**Share of Cd replaced by Hg and the volume per atom of CdTe (zinc blende)**

The aim of this series of runs is to find the share of Cd replaced by Hg at which the volume per atom of CdTe (zinc blende) reaches 33.914 Å³, within 0.010 Å³. Each run is a Stillinger-Weber calculation in LAMMPS 22 Jul 2025. The settings available for runs are 0, 25, 50, 75 and 100 %, and each run uses exactly one of them.

Starting at 75 %, the value obtained is 33.769 Å³. Being too low, this first value calls for a second run to find the direction. At 25 % the result is 33.911 Å³. With this the search was complete, since the result is within the tolerance.